Screening sheets that contain platinum for a set band gap

The task: find, among 9 sheets that contain platinum, a crystal whose band gap comes within 0.06 eV of 1.54 eV. GPAW computes one candidate after the other with PBE.

From earlier calculations, the mean nearest-neighbour distance of each candidate is known. The values are as follows.

```
candidate     mean nearest-neighbour distance (Å)
Zr2PtSnSe8                                   2.61
Zr2PtSnTe8                                   2.81
Zr2Pt2Te3Se5                                 2.61
Pt4Te5S3                                     2.53
PtMoTe2S2                                    2.51
PtMoTe4                                      2.69
VPt2S6                                       2.40
Zr2PtSnS8                                    2.48
PtO2                                         2.05
```

Earlier results for sheets that contain platinum show that those with a larger mean nearest-neighbour distance mostly have a smaller band gap. This trend guides the choice of candidates.

1. First up is PtMoTe2S2, yielding 0.00 eV.
2. Since the value lies below the target, we choose PtO2 for its smaller mean nearest-neighbour distance, 2.05 Å. Its result is 1.66 eV.
3. To bring the value down, we try VPt2S6, with a mean nearest-neighbour distance of 2.40 Å, which is larger. It returns 0.00 eV.

For a crystal that meets the target of 1.54 eV, the results and the search rule call for a mean nearest-neighbour distance from 2.05 Å to 2.40 Å. That is where the search stops, because no untried candidate falls in the range. The closest value so far, 1.66 eV, belongs to PtO2.